## Matching a wanted density with one of the crystals that contain arsenic

Which of 9 crystals that contain arsenic has a density of 5.66 g/cm³, within 0.20 g/cm³? We calculate the density for one candidate at a time, with r2SCAN in VASP. Each candidate's mean atomic mass is already available:

<table>
<tr><th>candidate</th><th>structure</th><th>mean atomic mass (u)</th></tr>
<tr><td>AlGaSbAs</td><td>I2_12_12_1</td><td>73</td></tr>
<tr><td>RuSbAs</td><td>Pmn2_1</td><td>99</td></tr>
<tr><td>TaNbAs2</td><td>Pmm2</td><td>106</td></tr>
<tr><td>Ga2AsN3</td><td>R3</td><td>43</td></tr>
<tr><td>Ga6Cu2As3PTe4</td><td>Fmm2</td><td>82</td></tr>
<tr><td>SrMnAuAs2</td><td>I-4m2</td><td>98</td></tr>
<tr><td>Al4CdAs4Te</td><td>R3m</td><td>65</td></tr>
<tr><td>MgGeAs2</td><td>P3m1</td><td>62</td></tr>
<tr><td>Ga5SbAs2N4</td><td>P3m1</td><td>56</td></tr>
</table>

Among crystals that contain arsenic, a higher mean atomic mass mostly goes with a higher density, according to earlier results. This helps us choose.

First comes Al4CdAs4Te: 4.33 g/cm³.

That is too low, so the next crystal should have a higher mean atomic mass: Ga6Cu2As3PTe4, with 82 u. It gives 5.53 g/cm³.

That is close enough to the target of 5.66 g/cm³, so this crystal is the answer.